**Finding a suitable density among crystals of two elements**

I wanted to find out which of 8 crystals of two elements had a density of 2.50 g/cm³, within 0.20 g/cm³. The candidates were calculated one at a time with PBE in the unnamed code.

The table below gives the mean atomic mass of every candidate, which was known before the search.

```
candidate,structure,mean atomic mass (u)
BaSc,CsCl type,91
Al2Si,I4/mmm,27
WS2,fluorite,83
Al3Rh2,P6/mmm,57
Pd4Pt,P6/mmm,124
Y2Te,I4/mmm,102
TiSi2,P6/mmm,35
LiCl2,fluorite,26
```

Earlier results for crystals of two elements showed that those with a higher mean atomic mass mostly had a higher density, and this was used to guide the choice of candidates. The search began with WS2. Its density came out as 7.57 g/cm³. Because the result was too high, the search turned to a lower mean atomic mass. LiCl2, with a mean atomic mass of 26 u, gave 2.06 g/cm³. To bring the value up, a candidate with a higher mean atomic mass was needed. The choice was TiSi2, at 35 u, and its result was 4.07 g/cm³. A straight line through the last two results put the target at a mean atomic mass of about 28 u. Of the remaining candidates, Al2Si came closest, with 27 u, and it gave 2.83 g/cm³. The search was stopped because no untried candidate had a mean atomic mass between 26 u and 27 u, which was the range where the results and the search rule placed the wanted crystal. The nearest value found was 2.83 g/cm³, for Al2Si.